The formation energy of ReW2MoS8 (single layer) as a function of share of S replaced by Se

The search concerns ReW2MoS8 (single layer) and asks which share of S replaced by Se brings its formation energy to −0.64 eV/atom, within 0.02 eV/atom. The answer is obtained from PBEsol calculations in the unnamed code. Calculations are available only at 0, 12.5, 50, 87.5 and 100 %.

Starting at 100 %, the calculation gives −0.48 eV/atom. A value that is too high at the very edge of the range leaves only one direction open. Accordingly, 50 % is tried next, with a result of −0.63 eV/atom. The result meets the target of −0.64 eV/atom within the tolerance, so the search stops after two runs.